The volume per atom of Zr2SiGeO8 (I-4) should reach 9.798 Å³, within 0.005 Å³. The strain along [100] under uniaxial stress needed for this is found from LDA calculations in VASP. Calculations are available only at the following settings: -3, -2, -1 and 0 %.

A first run is made at 0 %. It gives 9.894 Å³. Because stretching a crystal usually gives it more volume and the value so far is too high, -2 % is the setting to try next. It gives 9.827 Å³. A straight line through the two latest runs gives about -2.9 %. Rounded to the nearest setting, -3 %, the run yields 9.795 Å³. The result meets the target of 9.798 Å³ within the tolerance, so no further run is needed. The search took three runs.